### Which of the films that contain oxygen has the wanted electron affinity

The task is to find, among 15 films that contain oxygen, one whose electron affinity equals 5.00 eV within 0.10 eV. Calculations with PBE in VASP 6.6.1 are done one candidate at a time. The table below gives the band gap of each candidate, taken from earlier calculations.

| candidate | crystal structure | film | band gap (eV) |
|---|---|---|---|
| ZnSiO3(100) | C2/m | 19.9 Å | 1.42 |
| Li2SO4(100) | P2_1/c | 8.1 Å | 5.83 |
| MgScGaO4(11-20) | R3m | 5.0 Å | 2.95 |
| TaBiO4(110) | I4_1/amd | 10.6 Å | 3.03 |
| Al2O3(001) | C2/m | 22.0 Å | 2.80 |
| GeSnO4(001) | P2_1/c | 7.5 Å | 0.83 |
| ScGaO3(11-20) | R-3 | 5.2 Å | 2.80 |
| LaGaO3(11-20) | R-3c | 11.2 Å | 2.58 |
| Sc2TaNbO8(010) | Cmmm | 3.5 Å | 2.14 |
| PbSbAsO6(11-20) | P312 | 7.8 Å | 2.46 |
| Al2Ga2SiO8(001) | C2/m | 22.5 Å | 1.70 |
| AlAuO2(10-10) | P6_3/mmc | 12.7 Å | 0.24 |
| SrMoO4(001) | I4_1/a | 12.2 Å | 3.63 |
| SiO2(100) | – | 13 Å, O at the surface | 4.57 |
| RbLaO2(11-20) | R-3m | 7.5 Å | 2.07 |

For films that contain oxygen, earlier results indicate that the band gap and the electron affinity tend to move in opposite directions. This informs which candidate to try.

A first calculation, for GeSnO4(001), gives an electron affinity of 6.61 eV. This is too high. The next candidate should have a larger band gap. We take PbSbAsO6(11-20), with a band gap of 2.46 eV. It gives 4.74 eV. On a linear estimate, the target corresponds to a band gap of about 2.23 eV. The nearest remaining candidate is Sc2TaNbO8(010), with a band gap of 2.14 eV. It yields 4.25 eV. Against expectation, Sc2TaNbO8(010) moved away from the target. The band gap is a useful guide, but not a complete one. We proceed. To bring the result up, ZnSiO3(100) was tried, having a smaller band gap of 1.42 eV. It gives 5.01 eV. This is the crystal we were looking for.